## Which biaxial strain in the (001) plane gives ZrTiO4 (Pmn2_1) the wanted strain normal to the plane

The task for ZrTiO4 (Pmn2_1) is to find the biaxial strain in the (001) plane that brings its strain normal to the plane to −3.12 %, within 0.30 %, using PBE calculations in CP2K. Runs can be done at -2, -1, +1 and +2 % only.

The search starts at +1 %, which gives −1.58 %.

Current result is too high, and a crystal that is stretched in a plane usually gets thinner across it. That points to +2 %, which comes out at −3.17 %.

This meets the tolerance. Search finished.

By interpolation, the setting for exactly −3.12 % is about +1.97 %.